### Which pressure gives Nb2W2Mo3 (R3m) the lattice parameter a we want

Goal: find the pressure at which the lattice parameter a of Nb2W2Mo3 (R3m) is 3.0028 Å, give or take 0.0040 Å. The calculations are done with PET-OMat-S in UPET 0.3.1. Runs can only be done at the following settings: 0, 5, 10 and 20 GPa.

The first result, at 0 GPa, is 3.0505 Å.

Running 10 GPa next gives 3.0040 Å. The choice of side comes from the fact that pressure usually shortens the lattice parameters, and the value before it was too high. That lands within the tolerance, so we are done after two runs.